For Al (hcp), the biaxial strain in the (0001) plane is sought at which the volume per atom comes to 16.37 Å³ within 0.02 Å³. The runs use PBE in SIESTA. Calculations are available only at the following settings: -2.4, -1.6, -0.8 and 0 %.

At 0 %, the first run yields 16.57 Å³. The value so far is too high. Since stretching a crystal usually gives it more volume, the next run uses -1.6 %, which gives 16.24 Å³. The last two runs, joined by a straight line, meet the target at about -0.97 %. The run at -0.8 %, the nearest available, gives 16.37 Å³. This is within the tolerance, which ends the search after three runs.